We have 11 crystals of space group C2/m and want one whose longitudinal speed of sound is 3.499 km/s, plus or minus 0.200 km/s. One candidate at a time, we calculate it with PBEsol in the unnamed plane-wave code.

Each candidate's volume per atom is already known from earlier calculations, and the table shows them.

\begin{tabular}{lr}
\hline
candidate & volume per atom (Å³) \\
\hline
Al5Ni & 14.6 \\
Pb7Te2S5 & 27.8 \\
Si3GeO8 & 8.2 \\
ScInCu2O4 & 13.1 \\
Na3Y2ScO6 & 13.0 \\
Mg4NiO5 & 9.2 \\
LiAsSe2 & 20.5 \\
YGa4N5 & 10.5 \\
Al4SnO8 & 10.6 \\
Si4Ge & 20.5 \\
Ti3GeO8 & 10.1 \\
\hline
\end{tabular}

We can lean on what is known for crystals of space group C2/m. There, those with a larger volume per atom have mostly shown a lower longitudinal speed of sound, and this guides the choice.

1. We start with Ti3GeO8, and its longitudinal speed of sound comes out at 9.019 km/s.
2. We're over the target, so the next candidate should have a larger volume per atom. Pb7Te2S5 has 27.8 Å³, and it comes out at 3.406 km/s.

That meets the target of 3.499 km/s within the tolerance, so this crystal is the answer. The search took two runs.